A worked search: formation energy across crystals that contain tin

Our question: which of 10 crystals that contain tin has a formation energy of -0.205 eV/atom, within 0.050 eV/atom? We calculate the formation energy for one candidate at a time, with PET-OMat-S in UPET.

Each candidate's mean nearest-neighbour distance is known from earlier calculations. The table lists them.

| candidate | mean nearest-neighbour distance (Å) |
|---|---|
| CdSnPbCl6 (P312) | 2.7420 |
| Cs2SnPbI6 (P4/mmm) | 3.4206 |
| Si3Ge5Sn2 (Cm) | 2.4730 |
| CuSn2 (I4/mmm) | 2.8845 |
| Cs4Sn3S3 (Fmm2) | 2.9872 |
| Ti2SnP (P6_3/mmc) | 2.5396 |
| FeNiSn2 (P6/mmm) | 2.6515 |
| NiPdSn2 (P-3m1) | 2.6472 |
| ZrSi5SnC5 (Cm) | 1.9246 |
| Si3Ge4Sn (P-43m) | 2.4712 |

We can use a trend seen in crystals that contain tin. Those with a larger mean nearest-neighbour distance mostly have a lower formation energy. Candidate one is ZrSi5SnC5, with a result of 0.116 eV/atom. Since the value exceeds the target, the next candidate should have a larger mean nearest-neighbour distance. This is Si3Ge4Sn, at 2.4712 Å, which yields 0.067 eV/atom. Too high, so the next pick has a larger mean nearest-neighbour distance. That is FeNiSn2, at 2.6515 Å, and it comes out at -0.118 eV/atom. From a straight line through the last two results, we expect the target near a mean nearest-neighbour distance of 2.7363 Å. Among those left, CdSnPbCl6 is nearest, with 2.7420 Å. There we get -1.229 eV/atom. So far, nothing fits. Our rule, applied to the results, narrows the mean nearest-neighbour distance to the range from 2.6515 Å to 2.7420 Å. We have no untried crystal in that range. The best we found was FeNiSn2, at -0.118 eV/atom.